At what shear strain between [110] and [001] does the mean nearest-neighbour distance of TiCu (P4/nmm) reach 2.594 Å, within 0.001 Å? We answer this with EAM calculations in LAMMPS 22 Jul 2025. Runs are limited to 0, +0.75, +1.5 and +2.25 %, and no intermediate settings are available.

We begin at +2.25 %, which gives 2.584 Å.

A value that is too low at the outermost setting leaves only one direction for the search. The next run therefore used +0.75 %, and the value obtained was 2.603 Å.

The last two results define a straight line that meets the target at about +1.46 %. At +1.5 %, the nearest setting available, the value is 2.594 Å.

This meets the target: at +1.5 % the value is 2.594 Å, after three runs in total.